Among 12 crystals of space group I-4m2, I searched for a Debye temperature of 455.85 K within 7.00 K, running PET-OMat-S in UPET for one candidate at a time. For reference, here is the mean nearest-neighbour distance of every candidate, taken from earlier calculations:

```
candidate,mean nearest-neighbour distance (Å)
Mg5TeSe4,2.626
In3As2N,2.464
In2TlP3,2.594
Sc2AgAsSe2,2.616
CoNi2Pd,2.568
CoCuRhMo,2.602
Mg5TeS4,2.512
CoNiCu2,2.515
In2BP3,2.325
MgCdNi4O8,1.944
Al2TlP3,2.430
Ga2TlP3,2.438
```

Among crystals of space group I-4m2, a larger mean nearest-neighbour distance has mostly gone with a lower Debye temperature in earlier results, so the search uses that. Starting with Sc2AgAsSe2, the Debye temperature comes out as 135.26 K. The result is too low. MgCdNi4O8, whose mean nearest-neighbour distance is 1.944 Å and so smaller, gives 456.69 K. This crystal meets the target within the tolerance. Total: two runs.